# Screening crystals of three elements for a target density

Which of 12 crystals of three elements has a density of 10.8 g/cm³, within 0.3 g/cm³? The density is calculated with PET-OMat-S in UPET 0.3.1, one candidate at a time. The mean atomic mass of every candidate is already known and is listed below.

<table>
<tr><th>candidate</th><th>structure</th><th>mean atomic mass (u)</th></tr>
<tr><td>La2BiN</td><td>P4/nmm</td><td>125.2</td></tr>
<tr><td>AlCoCu2</td><td>R-3m</td><td>53.3</td></tr>
<tr><td>AlAgAu</td><td>R3m</td><td>110.6</td></tr>
<tr><td>FeCo2Ni</td><td>P3m1</td><td>58.1</td></tr>
<tr><td>MnCdTe2</td><td>P4/mmm</td><td>105.6</td></tr>
<tr><td>In4AsP3</td><td>P-43m</td><td>78.4</td></tr>
<tr><td>AlInP2</td><td>F-43m</td><td>50.9</td></tr>
<tr><td>Co2NiMo</td><td>Pmm2</td><td>68.1</td></tr>
<tr><td>Fe3PdIr3</td><td>R3</td><td>121.5</td></tr>
<tr><td>ScInN2</td><td>R3m</td><td>46.9</td></tr>
<tr><td>Cd3Cu2P10</td><td>R3m</td><td>51.6</td></tr>
<tr><td>CdZnS2</td><td>P-4m2</td><td>60.5</td></tr>
</table>

Among crystals of three elements, a higher mean atomic mass mostly goes with a higher density, according to earlier results. We use this to choose the next candidate.

1. We begin with Fe3PdIr3. Its density comes out as 14.8 g/cm³.
2. The result is above the target. We therefore turn to a crystal with a lower mean atomic mass, namely In4AsP3 (78.4 u), and obtain 4.8 g/cm³.
3. The linear estimate from the last two results is a mean atomic mass of about 104.3 u. Of the crystals left, MnCdTe2, at 105.6 u, is nearest, and it gives 6.5 g/cm³.
4. Too low. A higher mean atomic mass should help, so the next candidate is AlAgAu, with a mean atomic mass of 110.6 u. It gives 10.6 g/cm³.

Its value matches the target of 10.8 g/cm³ within the tolerance, and the search stops after four runs.